### Finding the biaxial strain in the (110) plane that gives RuSi (CsCl type) a wanted volume per atom

The task: find the biaxial strain in the (110) plane at which RuSi (CsCl type) has a volume per atom of 12.204 Å³, to within 0.030 Å³. Each run is an r2SCAN calculation in VASP. The choice is limited to -1.5, 0, +1.5 and +3 %, the only settings at which runs can be made.

We start at 0 % and get 12.403 Å³. The value is too high. Since stretching a crystal usually gives it more volume, the next setting to try is −1.5 %, which gives 12.207 Å³. That is close enough to 12.204 Å³, so we stop.